For VSn2 (Fddd), we search for the strain along [010] under uniaxial stress that gives a density of 8.10 g/cm³ within 0.01 g/cm³, using PBEsol in VASP 6.6.1. The data set contains runs at -0.8, 0, +0.8 and +1.6 % only.

We start at 0 % and obtain 8.13 g/cm³. Because the value is too high and stretching a crystal usually lowers its density, the search chooses +0.8 % next. That run returns 8.10 g/cm³. This value falls within the tolerance of the target, so the search ends here after two runs.